Target: a degree of spin polarisation near the Fermi level of 87.3 % within 4.0 %. Candidates: 13 crystals of four elements. Calculations: r2SCAN, the unnamed code, one at a time. Before these calculations, the structures had been relaxed with PBE.

Candidates and their known mean atomic mass:

```json
[
  {"candidate": "Mn6InAuC2", "structure": "P4/mmm", "mean atomic mass (u)": 66.54},
  {"candidate": "Ti2GaCuO6", "structure": "P4/mmm", "mean atomic mass (u)": 32.50},
  {"candidate": "Lu2ScTiO6", "structure": "I4/m", "mean atomic mass (u)": 53.88},
  {"candidate": "Sr2ZrRuO6", "structure": "P4/mmm", "mean atomic mass (u)": 46.35},
  {"candidate": "BaMnPbBi", "structure": "Imm2", "mean atomic mass (u)": 152.11},
  {"candidate": "Ba2TiRuO6", "structure": "Fm-3m", "mean atomic mass (u)": 51.96},
  {"candidate": "Ca2TiRuO6", "structure": "Fm-3m", "mean atomic mass (u)": 32.51},
  {"candidate": "La2ScTiO6", "structure": "I4/m", "mean atomic mass (u)": 46.66},
  {"candidate": "Sr2ZrVO6", "structure": "P4/mmm", "mean atomic mass (u)": 41.34},
  {"candidate": "Sr2ZrRuO6", "structure": "I4/m", "mean atomic mass (u)": 46.35},
  {"candidate": "Cu2GeSnO6", "structure": "R3", "mean atomic mass (u)": 41.44},
  {"candidate": "Sr2TiRuO6", "structure": "I4/m", "mean atomic mass (u)": 42.02},
  {"candidate": "Mn3Ni3AsP2", "structure": "P-62m", "mean atomic mass (u)": 53.08}
]
```

Earlier results for crystals of four elements show that those with a higher mean atomic mass mostly have a lower degree of spin polarisation near the Fermi level. This guides the choice among the candidates. First, Sr2ZrRuO6 (I4/m). Result: 100.0 %. The result exceeds the target. Next: Lu2ScTiO6, whose mean atomic mass is higher (53.88 u). Result: 87.5 %. This meets the target of 87.3 %, so the search ends with this crystal.